The ionisation energy of 13 films that contain gallium is calculated one by one with rSCAN in GPAW 26.7.0 until one comes within 0.03 eV of 5.62 eV. Structural relaxation had been done earlier, with PBE.

The following table lists the band gap of each candidate, taken from earlier calculations.

```
candidate	crystal structure	film	band gap (eV)
AlGaAsN(11-20)	P3m1	7.2 Å	0.72
Ga3Sb2As(110)	–	13 Å, As at the surface	0.63
Ga2AsN(11-20)	P3m1	7.3 Å	0.75
CaGa2Sb2(11-20)	R-3m	4.4 Å	1.02
CsGaS2(001)	C2/c	11.0 Å	3.02
GaSb(110)	–	13 Å, Sb at the surface	0.63
GaCuSe2(110)	I-42d	10.1 Å	1.15
AlGaSbP(11-20)	R3m	8.3 Å	1.22
GaAs(110)	zinc blende	10.2 Å	1.12
Ga2O3(100)	C2/m	12.1 Å	2.56
AlGa2SbP2(11-20)	P3m1	8.1 Å	1.21
Al2GaAs2P(100)	I-4m2	8.0 Å	1.43
AlGa2As3(100)	Imm2	10.2 Å	1.13
```

Since earlier results for films that contain gallium show a larger band gap mostly going with a higher ionisation energy, the band gap is used to guide the choice. The first candidate is AlGa2As3(100), and its ionisation energy comes out as 5.40 eV. With the value too low, a candidate with a larger band gap follows. AlGaSbP(11-20), whose band gap is 1.22 eV, gives 5.32 eV. Against the rule of thumb, AlGaSbP(11-20) took the result further from the target. The band gap is therefore not all that matters, and the search proceeds. With the value too low, a candidate with a larger band gap follows. Al2GaAs2P(100), whose band gap is 1.43 eV, gives 5.63 eV. This matches the target of 5.62 eV, so the search stops with this crystal.